## Control of transverse strain in LaYCu2Sb4 (P4mm) by strain along [100] under uniaxial stress

Problem: determine the strain along [100] under uniaxial stress that gives LaYCu2Sb4 (P4mm) a transverse strain of 0.411 % ± 0.080 %. Method: MACE-MPA-0, as run in MACE. Calculations are available only at the following settings: -2.4, -1.2, +1.2 and +2.4 %.

At -2.4 %, the starting point, the result is 0.785 %.

Result so far: too high. Physical basis for the next step: a crystal that is stretched in one direction usually shrinks across it. Next setting: -1.2 %, giving 0.385 %.

Since this value is within the tolerance, no further run is needed. In total, the search took two runs.

Linear interpolation between the runs places the exact value 0.411 % at roughly -1.28 %.